Determination of the pressure that yields a target lattice parameter c in Pb2SeS (R-3m)

The target is a lattice parameter c of 20.650 Å for Pb2SeS (R-3m), within 0.010 Å. The corresponding pressure is located by a sequence of PBEsol calculations in Quantum ESPRESSO. Within the present scheme, calculations are possible exclusively at 0, 0.5, 1 and 2 GPa.

A first calculation at 0 GPa gives 20.771 Å. The current value is too high. It is known that pressure usually shortens the lattice parameters. The search therefore moves to 0.5 GPa, which yields 20.711 Å. A linear estimate from the last two runs gives about 1.01 GPa. Since 1 GPa is the nearest available setting, it is used next, yielding 20.653 Å. The target, 20.650 Å, is thus reached within the tolerance after three runs.